**Tuning the density of MoN (P6_3mc) by biaxial strain in the (0001) plane**

The aim is the biaxial strain in the (0001) plane at which MoN (P6_3mc) has a density of 9.17 g/cm³, within 0.02 g/cm³. Runs with PBE in VASP are used to find it. The available settings are limited to -1.2, 0, +1.2 and +2.4 %.

The search starts at 0 %, which gives 9.00 g/cm³. So far the value was too low. The next setting, -1.2 %, lies on the side indicated by the fact that stretching a crystal usually lowers its density. Its result was 9.16 g/cm³. This is within the tolerance. The search ends after two runs.